**Tuning Cd3SeS2 (P3m1) to a chosen in-plane stress by varying the biaxial strain in the (0001) plane**

For Cd3SeS2 (P3m1), we look for the biaxial strain in the (0001) plane at which the in-plane stress comes to -1.3 GPa within 0.1 GPa. All runs use PET-OMAD-S and are done in UPET 0.3.1. Runs can be done at -1.5, -0.75, +0.75 and +1.5 %, but not at any setting in between or beyond.

The first run, at -0.75 %, gives -0.7 GPa.
Physics helps here: more stretching needs more tensile stress. As the current value is too high, we move to -1.5 %. The result is -1.3 GPa.
This lies within the tolerance, and we stop here after two runs.